**Finding the share of Se replaced by S that gives CdCu2SnSe4 (I-42m) a chosen lattice parameter c**

We want the share of Se replaced by S at which CdCu2SnSe4 (I-42m) has a lattice parameter c of 11.4923 Å. A deviation of up to 0.0300 Å is acceptable. The calculations use HSE06 in the unnamed code. Runs are available only at 0, 25, 50, 75 and 100 %.

The starting point is 100 %. There the value is 10.9159 Å. The search starts at the edge of the range of settings. That first value is already too low. So every remaining candidate lies on one side. Next comes 50 %. The result is 11.2332 Å. Fitting a straight line to the last two runs gives about 9 %. So the next run is at 0 %. It gives 11.4950 Å. This meets the target within the tolerance. The search took three runs.

Here is the full list of runs, in the order in which they were made.

| share replaced (%) | c (Å) |
|---|---|
| 100 | 10.9159 |
| 50 | 11.2332 |
| 0 | 11.4950 |